## How the shortest interatomic distance of ZnF2 (rutile) depends on uniaxial strain along x

We want the uniaxial strain along x at which ZnF2 (rutile) has a shortest interatomic distance of 2.021 Å, give or take 0.002 Å. I used PBEsol in the unnamed code to find it. The settings available to me are -3, -2.4, -1.8, -1.2, -0.6 and 0 %, and nothing in between.

The first run, at -1.8 %, gives 2.007 Å. Right now the value is too low. Since stretching a crystal usually moves its atoms apart, I moved to 0 %. The value there is 2.027 Å. A straight line through the last two runs reaches the target at about -0.54 %. The nearest available setting is -0.6 %, which gives 2.020 Å. That result meets the target within the tolerance. No further runs are needed.